The question is which of 14 crystals that contain carbon has a Young's modulus of 394.6 GPa, to within 10.0 GPa. The Young's modulus is calculated for one candidate at a time with UPET at the PET-MAD-S 1.6 level.

Earlier calculations give the volume per atom of each candidate, as listed in the table below.

```
candidate     structure  volume per atom (Å³)
Tl2BC2           I4/mmm                15.416
Nb2CS              Imm2                13.530
Ti2Si3C5            R3m                11.431
Zr2HfCN2           Imm2                12.288
MgZn3C4N8          R-3m                10.626
HfTa2Nb3C6           Cm                11.377
Ti2VCN2            C2/m                 9.434
TiTa3C2            C2/m                13.636
Ta2VCN2            Amm2                11.084
Si4Ge5Sn2C           Cm                21.347
Si4Ge5C             R3m                19.544
TaNbC2               Pm                11.219
TaSi2Ge2PbC2         P2                18.081
NbV3C2N2           Pmm2                 9.454
```

The choice is guided by earlier results for crystals that contain carbon, in which the Young's modulus is mostly lower where the volume per atom is larger.

1. We begin with Si4Ge5C, which gives 134.1 GPa.
2. To raise the result, a candidate with a smaller volume per atom is needed, and Zr2HfCN2 (12.288 Å³) is calculated next, giving 369.8 GPa.
3. The two most recent results, taken as lying on a straight line, indicate a volume per atom of approximately 11.525 Å³. Ti2Si3C5, with 11.431 Å³, is closest to this and yields 269.2 GPa.
4. The calculation for Ti2Si3C5 runs counter to the rule of thumb and takes the result further from the target. Clearly, the volume per atom is not the whole story, and the search continues. The next candidate, Ti2VCN2, has a smaller volume per atom, namely 9.434 Å³, since the last result was too low. Its value is 392.2 GPa.

As the value lies within the tolerance of the target, this crystal is the one sought, found after four runs.